### Searching crystals that contain sulfur for a given effective electron mass

The aim is to find, among 13 crystals that contain sulfur, one with an effective electron mass of 0.442 mₑ, within 0.030 mₑ. Candidates are calculated one by one with r2SCAN in VASP.

Known values of the band gap, from earlier calculations:

```
candidate             band gap (eV)
AlAgS2 (P3m1)                  2.32
Cd2TeS (P-4m2)                 0.92
Mg4Hg2Te4SeS (C2)              1.37
Mg6WSO12 (R-3)                 3.41
Ge2SeS (P4/nmm)                0.73
Pb3Te2S (I4/mmm)               0.57
HfSnSO3 (Cm)                   1.87
ZnCd2HgS4 (Cm)                 1.21
Mg5HgS6 (P3m1)                 1.80
Li8Se3SO16 (P1)                5.08
CdS (zinc blende)              1.53
Zn6Cd6Te2SeS9 (P31m)           1.17
Cs2Y2Hg2Se3S3 (Cm)             2.03
```

Earlier results for crystals that contain sulfur show that those with a larger band gap mostly have a larger effective electron mass. This guides the choice of candidate. The first candidate is Ge2SeS, with an effective electron mass of 0.146 mₑ. That is too low, so the next candidate has a larger band gap: Zn6Cd6Te2SeS9, at 1.17 eV. It gives 0.158 mₑ. Too low. Next comes CdS, with a larger band gap of 1.53 eV. Result: 0.152 mₑ. Contrary to the guide, CdS moves the result away from the target. Other factors besides the band gap matter here. The search continues. Since the value is too low, HfSnSO3 is tried next for its larger band gap of 1.87 eV. It gives 0.430 mₑ. This is the crystal that was looked for, so the search ends.